Which of the films with (010) faces has the wanted electron affinity

The aim is an electron affinity of 2.88 eV, within 0.06 eV, among 13 films with (010) faces. Each candidate gets its own HSE06@PBE calculation in GPAW. For the structures, a prior PBEsol relaxation was used.

Earlier calculations already give the band gap of every candidate, listed below.

```
candidate         crystal structure                     film  band gap (eV)
Hf3Sn3Se4O8(010)                  –   7 Å, Se at the surface            1.4
AlGaS3(010)                    C2/m                    7.2 Å            2.1
BaSeS(010)                       Cc                    4.8 Å            2.8
BiSI(010)                      Pnma                    4.2 Å            3.0
AlGaAsP(010)                 Pmc2_1                    6.8 Å            1.9
Ga2AsP(010)                      Cm                   11.7 Å            1.9
YTlBr4(010)                    Cmmm                    5.2 Å            4.4
Mg2CdO3(010)                   Immm                    6.7 Å            3.4
ZnCl2(010)                   Pna2_1                   11.7 Å            5.2
CdGeSnO4(010)                     –  10 Å, Ge at the surface            2.3
Si2CN4(010)                  P2_1/m                    6.9 Å            2.2
AlGaIn2As4(010)                  Cm                    8.3 Å            1.7
NaLiSb2Se4(010)                  Cm                   11.5 Å            0.9
```

Previous data on films with (010) faces link a larger band gap to a smaller electron affinity in most cases, and that steers which candidate comes next.

1. AlGaAsP(010) is calculated first and gives 3.67 eV.
2. The result lies above the target, so the search moves to a larger band gap. Mg2CdO3(010), at 3.4 eV, gives 2.86 eV.

Found it. This crystal meets the tolerance after two runs.